# On the choice of pressure that gives Na2S (antifluorite) a desired isotopically pure lattice thermal conductivity at 300 K

This section follows a search for the pressure that gives Na2S (antifluorite) an isotopically pure lattice thermal conductivity at 300 K of 11.81 W/(m K), within 0.70 W/(m K), the isotopically pure lattice thermal conductivity at 300 K being calculated with PET-MAD-S 1.6 in UPET 0.3.1. It should be kept in mind that the available settings are restricted to 0, 2, 4 and 8 GPa, and no calculation can be performed between or beyond them.

Starting at 8 GPa, one obtains 21.80 W/(m K). The search began at an end of the available settings, where the result proved too high. With every remaining option on the opposite side, the natural next step was 4 GPa, and it produced 16.22 W/(m K).

Taking the last two results as lying on a straight line gives an estimate of about 0.8 GPa for the target. The closest setting available is 0 GPa, where the calculation gives 7.38 W/(m K). A linear estimate from the last two results places the target at about 2.0 GPa, so the next run is made at 2 GPa, the closest setting available, and gives 11.79 W/(m K). With this value inside the tolerance, the search comes to an end.